# Searching crystals that contain germanium for a target longitudinal speed of sound

Here the task is to find, among 12 crystals that contain germanium, a crystal with a longitudinal speed of sound of 7.94 km/s, within 0.20 km/s. The longitudinal speed of sound is calculated in CP2K with rev-vdW-DF2, candidate by candidate. The candidates and their known mean atomic masses are as follows.

| candidate | structure | mean atomic mass (u) |
|---|---|---|
| Ge2SeS | R-3m | 64.1 |
| PtGe2 | Pnnm | 113.4 |
| Rb2Ge2I3Cl3 | Pmmm | 80.3 |
| GeO2 | rutile | 34.9 |
| Ge3C | R3m | 57.5 |
| GeS | R3m | 52.3 |
| GeSnS2 | R3m | 63.9 |
| Ge2TeSe | P4/mmm | 88.0 |
| GeSn | zinc blende | 95.7 |
| GeSnTeSe | R3m | 99.5 |
| Si3Ge5Pb2 | I-4m2 | 86.2 |
| GeC3 | P-4m2 | 27.2 |

Earlier results for crystals that contain germanium show that those with a higher mean atomic mass mostly have a lower longitudinal speed of sound. This relation guides the choice among the candidates.

Rb2Ge2I3Cl3 is taken first, with a result of 3.23 km/s.

This is too low, so a crystal with a lower mean atomic mass comes next: GeC3, with a mean atomic mass of 27.2 u. It gives 10.33 km/s.

A straight line through the last two results puts the target at a mean atomic mass of about 45.1 u. Among the crystals left, GeS comes nearest, with 52.3 u, and it gives 4.46 km/s.

The last two results, joined by a straight line, point to a mean atomic mass of about 37.4 u. The next candidate is GeO2, whose mean atomic mass of 34.9 u comes closest, and it gives 7.94 km/s.

It is thus the crystal that was looked for.